Which of 8 films with (11-20) faces that contain nitrogen has a work function of 4.0 eV, within 0.1 eV? The work function is calculated with PBE in VASP, one candidate at a time.

Each candidate's mean nearest-neighbour distance is already known from past calculations. The table gathers them in one place.

| candidate | crystal structure | film | mean nearest-neighbour distance (Å) |
|---|---|---|---|
| Ca2N(11-20) | R-3m | 9.0 Å | 2.2877 |
| GdInN2(11-20) | R-3m | 7.0 Å | 2.2341 |
| ZrHfN2(11-20) | P-6m2 | 7.9 Å | 2.1694 |
| CrN(11-20) | WC type | 6.7 Å | 1.9542 |
| ZrHfCN(11-20) | P3m1 | 4.8 Å | 2.1277 |
| TaMoN2(11-20) | P6_3/mmc | 7.3 Å | 2.1060 |
| Ti2CN(11-20) | R-3m | 7.6 Å | 2.0610 |
| TaNbN2(11-20) | P-6m2 | 4.4 Å | 2.1092 |

Earlier results for films with (11-20) faces that contain nitrogen show a pattern. Those with a larger mean nearest-neighbour distance mostly have a smaller work function. That helps steer the search.

First up is ZrHfCN(11-20), with a result of 3.4 eV. That is too low, so the next candidate should have a smaller mean nearest-neighbour distance. The choice is TaMoN2(11-20), whose mean nearest-neighbour distance is 2.1060 Å. It gives 4.0 eV. That result is close enough to the target of 4.0 eV. The search ends with this crystal.